Worked example: the biaxial strain in the (001) plane at which Li2Mg (cubic Laves) reaches a given maximum zone-centre phonon frequency without LO shift

For Li2Mg (cubic Laves) we seek the biaxial strain in the (001) plane that brings its maximum zone-centre phonon frequency without LO shift to 502.0 cm⁻¹, allowing a tolerance of 0.9 cm⁻¹. The calculations are run with PBEsol in GPAW. It should be borne in mind that the computations are limited to -1, 0, +1 and +2 %.

A first calculation at 0 % yields 495.2 cm⁻¹.

This is too low, and a single run cannot tell us which way to go, so a second run is made at +1 %. It gives 488.9 cm⁻¹.

A straight line through the last two runs reaches the target at about -1.1 %. The nearest available setting is -1 %, which gives 501.9 cm⁻¹.

We are within the tolerance, so the search is complete.